Our target is a minimum direct gap of 0.17 eV for K3P (P6_3/mmc), within 0.01 eV. We vary the biaxial strain in the (0001) plane and calculate each setting with PBEsol in FLEUR MaX-R8.1. A relaxation with r2SCAN provides the crystal structures for these calculations. At present the workflow accepts just the settings 0, +1.2, +2.4 and +3.6 %.

Our first run uses 0 % and returns 0.32 eV. At the outermost setting the first run gives a value that is too high. The remaining candidates all lie on one side, and the next run, with +2.4 %, gives 0.22 eV.

A straight line through the last two runs reaches the target at about +3.6 %. The nearest available setting is +3.6 %, and it gives 0.17 eV. The value is close enough to 0.17 eV, so no further runs follow.